## In6AsP5 (Pm): finding the biaxial strain in the (001) plane that gives a wanted volume per atom

The aim here is to find the biaxial strain in the (001) plane at which In6AsP5 (Pm) has a volume per atom of 26.63 Å³, to within 0.06 Å³. The runs were done with PET-OMAD-S in UPET. Calculations are available only at the following settings: 0, +1, +2 and +3 %.

At 0 %, the starting point, the result is 25.86 Å³. The value so far is too low. Since stretching a crystal usually gives it more volume, the next setting to try is +1 %, which gives 26.23 Å³. A straight line through the last two runs reaches the target at about +2.1 %. The nearest available setting is +2 %, which gives 26.60 Å³. With 26.60 Å³ at +2 %, the target of 26.63 Å³ is met. In total the search used three runs.